### Finding a crystal with a given minimum direct gap among crystals that contain indium

We seek, among 12 crystals that contain indium, a crystal with a minimum direct gap of 2.43 eV. A deviation of 0.09 eV is accepted. Each candidate is calculated separately with LDA (VWN), using FLEUR. A prior relaxation with PBEsol provided the crystal structures. Each candidate is listed with its mean atomic mass, which is known beforehand.

```
candidate	structure	mean atomic mass (u)
ScGa2InO6	R3	40
GaIn3N4	C2/m	59
In2O3	R-3c	56
ScInN2	Pm	47
GaInN2	R-3m	53
In4BrCl3	P4/mmm	81
CrIn6O12	R-3	49
InAlN2	P4/mmm	42
InTlS2	R-3m	96
Sc2GaInO6	Cm	37
YGa2InO6	P-3m1	44
ScInN2	Cmmm	47
```

We draw on earlier results for crystals that contain indium. In these, a higher mean atomic mass usually comes with a smaller minimum direct gap. The search is guided accordingly.

The first candidate is CrIn6O12. Its minimum direct gap comes out as 1.01 eV.

Too low. We move to a lower mean atomic mass and select ScGa2InO6, with 40 u. There the value is 2.96 eV.

The last two results define a straight line. It reaches the target at a mean atomic mass of about 42 u. Among those left, InAlN2 is closest, at 42 u, and gives 2.42 eV.

This crystal meets the requirement, and the search ends.